For Ga4TeSe3 (P3m1), the biaxial strain in the (0001) plane is sought at which the density equals 5.14 g/cm³ within a tolerance of 0.01 g/cm³. The calculations are done with PET-OMat-S+D3(BJ) in UPET. A run may be performed at each of the settings -0.5, 0, +0.5 and +1 %, but at no other setting.

At −0.5 %, the first calculation yields 5.21 g/cm³.

It is known that stretching a crystal usually lowers its density. As the value so far is too high, the next setting lies on the side this indicates, and the run at +0.5 % gives 5.14 g/cm³.

The target is thus met within the tolerance, and the search concludes after two runs.